Calculations with r2SCAN+rVV10 in the unnamed code are used to find a pressure for Y2HfGeO7 (Cm). At that setting, the lattice parameter b should equal 3.512 Å within 0.005 Å. Calculations are available only at the following settings: 0, 2.5, 5, 7.5 and 10 GPa.

We begin at 2.5 GPa. The result is 3.593 Å. The current value is too high. We recall that pressure usually shortens the lattice parameters. This points to 7.5 GPa as the next setting, and the calculation gives 3.539 Å. A linear estimate from the last two results points to about 10.0 GPa. We take the closest setting, 10 GPa, and obtain 3.514 Å. The target of 3.512 Å is thus met. The search required three runs.